### The refractive index across crystals of four elements: a search for one value

Which of 11 crystals of four elements has a refractive index of 2.219, within 0.030? We calculate the refractive index with PBEsol in VASP 6.6.1, one candidate at a time.

The next table collects the band gap for each candidate, as found in earlier calculations.

| candidate | band gap (eV) |
|---|---|
| SrCa3Nb2O9 (P-3m1) | 3.00 |
| Y2TaNbO8 (P2) | 3.55 |
| Sr2PtSO6 (C2/m) | 1.86 |
| Na2TaNbO6 (R3) | 2.60 |
| Mg4TeSe2S (I-42m) | 2.36 |
| Na4CrSO8 (Amm2) | 2.75 |
| Sc2InCu3O6 (C2/m) | 1.80 |
| ScGaInN3 (P3m1) | 1.55 |
| ZnAlInO4 (R3m) | 1.78 |
| Cs2NaScCl6 (Fm-3m) | 3.96 |
| MgGa2GeN4 (I-4) | 1.96 |

Earlier results on crystals of four elements point to a trend: where the band gap is larger, the refractive index is mostly lower. This trend guides the choice.

We start with Cs2NaScCl6, whose refractive index comes out at 1.740.

We need a higher value, so we choose SrCa3Nb2O9, with a smaller band gap of 3.00 eV. Its result is 2.006.

A linear estimate from the last two results points to a band gap of about 2.23 eV. We take Mg4TeSe2S, at 2.36 eV the closest remaining candidate, and obtain 2.211.

This crystal meets the requirement, and we end the search.